On the choice of biaxial strain in its plane that gives GeSnSe2S2 (single layer) a desired electron affinity

Calculations with HSE06 in VASP are used to determine the biaxial strain in its plane at which GeSnSe2S2 (single layer) attains an electron affinity of 5.473 eV, to within 0.020 eV. The geometries on which these values rest were obtained earlier by relaxation with PBEsol. Runs are possible at no settings other than -2.4, -1.2, 0, +1.2 and +2.4 %, so the question can be answered only to within the spacing of this set.

The first run, at 0 %, gives 5.320 eV. As the result is too low and one run is not enough to tell the direction, we try +2.4 % next, which gives 5.470 eV. The result falls within the tolerance of the target, and the search is complete after two runs.